Tuning the maximum zone-centre phonon frequency without LO shift of SiGe (zinc blende) through the strain along [111] under uniaxial stress

For SiGe (zinc blende), the aim is a maximum zone-centre phonon frequency without LO shift of 399.89 cm⁻¹, within 0.60 cm⁻¹, and the quantity to be varied is the strain along [111] under uniaxial stress. The calculations were carried out at the PET-OMAD-S level in UPET 0.3.1. Calculations are, however, available only at -2, -1, 0, +1 and +2 %, so the answer must be drawn from these settings alone.

We begin at 0 %, which gives 402.42 cm⁻¹. To learn how the value responds, a second calculation is carried out at −1 %, the first having come out too high. It yields 406.24 cm⁻¹. Drawing a straight line through the two most recent results, one expects the target at roughly +0.7 %. At +1 %, the nearest available setting, the value is 401.31 cm⁻¹. A straight line through the last two runs reaches the target at about +1.6 %. The nearest available setting is +2 %, which gives 399.75 cm⁻¹. This falls within the tolerance, and the search concludes after four runs.